Problem: which of 11 crystals with the zinc-blende structure has a band gap of 1.5 eV, within 0.1 eV? We calculate the band gap one candidate at a time, with r2SCAN+D3(BJ) in the unnamed plane-wave code. Earlier calculations provide one number per candidate, the volume per atom. The table shows them.

| candidate | volume per atom (Å³) |
|---|---|
| ZnSe | 22.361 |
| AgBr | 29.785 |
| SiC | 10.234 |
| MoN | 12.287 |
| InP | 25.418 |
| AlP | 20.311 |
| BiI | 51.751 |
| GaP | 19.981 |
| BN | 5.839 |
| AgSe | 25.319 |
| BeSe | 16.901 |

For crystals with the zinc-blende structure, earlier results link the volume per atom to the band gap. A larger volume per atom mostly comes with a smaller band gap. The search follows this trend.

First we take BiI. Its band gap is 0.0 eV. The last result lies below the target. We pick AgBr, since its volume per atom of 29.785 Å³ is smaller. Its result is 1.5 eV. The tolerance is met. We have found the crystal after two runs.